Candidates: 11 crystals that contain vanadium. The density of each is calculated in turn with PBEsol in Quantum ESPRESSO until one reaches 7.4 g/cm³ within 0.3 g/cm³. Each candidate's mean atomic mass is available in advance, as listed:

```
candidate	mean atomic mass (u)
Ca2HfVO6 (P4/mmm)	40.56
HfVN2 (P4/mmm)	64.36
TaVC (P3m1)	81.30
TaNb2VC2N2 (Pm)	58.72
VSiC2 (P3m1)	25.76
Ba2VBiN4 (P4mm)	73.83
V2N (R-3m)	38.63
ZrV2 (cubic Laves)	64.37
Na2NbVO6 (Fm-3m)	28.58
Nb5VPt2 (P-4m2)	113.20
ZrTi2VSi4 (Pmm2)	43.78
```

Earlier results for crystals that contain vanadium show that a higher mean atomic mass mostly goes with a higher density. This guides the choice among crystals that contain vanadium. ZrV2 is calculated first. Its density is 6.7 g/cm³. The result is below the target, so the next candidate has a higher mean atomic mass: Ba2VBiN4, at 73.83 u. It gives 6.9 g/cm³. The last value is too low. Moving to a higher mean atomic mass, the next candidate is TaVC, with 81.30 u. It gives 11.1 g/cm³. The mean atomic mass window set by the results and the search rule, 73.83 u to 81.30 u, contains no untried candidate, so the search ends without a match. The closest result was for Ba2VBiN4, which gave 6.9 g/cm³.